### Search for the pressure at which Sn (hcp) reaches a given lattice parameter c

At which pressure does the lattice parameter c of Sn (hcp) reach 5.3183 Å, within 0.0080 Å? Calculations with WC in GPAW 26.7.0 answer this. Only the settings 0, 1.5, 3 and 4.5 GPa are available for runs.

Run 1 at 0 GPa: 5.5436 Å.

So far the value is too high. Given that pressure usually shortens the lattice parameters, 3 GPa is run next and produces 5.2942 Å.

The target is bracketed by 0 GPa and 3 GPa. A run at 1.5 GPa, in between, gives 5.3335 Å.

Neither of the neighbouring settings 1.5 GPa and 3 GPa gives a result within the tolerance, although 5.3183 Å lies between their results. The nearer result is that of 1.5 GPa, 5.3335 Å. The target would be reached at about 2.1 GPa on a straight line between them.